The aim is to find the thickness of a film with (100) faces at which the maximum atomic spin moment of FeCoB2 (Pmn2_1) reaches 1.738 μB, to within 0.010 μB. This is determined from calculations with PBEsol in VASP. The settings open to calculation are limited to 4.5, 6, 7.5 and 9 Å.

The initial calculation, at 9 Å, returns 1.969 μB.

A value above the target from the first run, taken at an end of the range, leaves only one direction open. Next in that direction is 7.5 Å, with a result of 1.931 μB.

The change was in the right direction but insufficient. At 4.5 Å, further along, the result is 1.743 μB.

That is close enough to the target of 1.738 μB, and the search stops after three runs.